Finding the biaxial strain in the (110) plane that gives SiGe (zinc blende) the wanted minimum direct gap

At which biaxial strain in the (110) plane does the minimum direct gap of SiGe (zinc blende) come to 2.27 eV, within 0.04 eV? Calculations with G0W0@PBE in VASP answer this. Structures were not relaxed with the method used here but earlier, with PBE. Keep in mind that calculations are possible at -1.2, 0, +1.2 and +2.4 % only.

A first calculation at 0 % yields 2.14 eV. This is too low, and a single run does not show which way to go, so a second run is made at +1.2 %. It gives 1.82 eV.

The last step went the wrong way, so the next run is at -1.2 %, on the other side. It gives 2.25 eV. Since this is within the tolerance, no further runs are needed. In total the search took three runs.